The question is at which biaxial strain in the (100) plane the Fermi velocity of FeCo2Ni (P4/mmm) reaches 3.030 ×10⁵ m/s, within 0.005 ×10⁵ m/s. Calculations with PBEsol in VASP 6.6.1 answer it. Runs are available only at -1, -0.5, 0, +0.5 and +1 %.

At -0.5 %, the first run gives 2.998 ×10⁵ m/s. This is too low. One run does not show which way to go, so a second run is made at 0 %. It gives 3.028 ×10⁵ m/s. The search finished after two runs. The last result is within the tolerance.